Suppose we want a crystal with a volume per atom of 11.91 Å³, give or take 0.60 Å³, among 10 crystals with the rock-salt structure. We calculate the volume per atom of the candidates one by one with PBEsol+D3(BJ), using VASP. Here are the candidates with their mean atomic mass, which is known in advance.

| candidate | mean atomic mass (u) |
|---|---|
| MnS | 43.5 |
| EuS | 92.0 |
| PbS | 119.6 |
| LiH | 4.0 |
| TiC | 29.9 |
| WGe | 128.2 |
| TaN | 97.5 |
| VH | 26.0 |
| CdS | 72.2 |
| TlS | 118.2 |

Our choice was guided by earlier results for crystals with the rock-salt structure, which show that those with a higher mean atomic mass mostly also have a larger volume per atom. First we calculate TlS, which gives 22.59 Å³. This is too high, so we next take a crystal with a lower mean atomic mass: MnS, whose mean atomic mass is 43.5 u. It gives 14.40 Å³. A straight line through the last two results puts the target at a mean atomic mass of about 20.8 u. Of the candidates left, VH comes nearest, with 26.0 u, and it gives 7.15 Å³. If the result changes linearly with the mean atomic mass through the last two points, the target lies at about 37.5 u. We therefore take TiC, whose mean atomic mass of 29.9 u is the closest left, and get 9.65 Å³. In all, four runs were made. Read together with the rule behind the search, their results put the mean atomic mass of the wanted crystal between 29.9 u and 43.5 u. No remaining candidate has a mean atomic mass in that range, so the search ends without a result. The closest was TiC, at 9.65 Å³.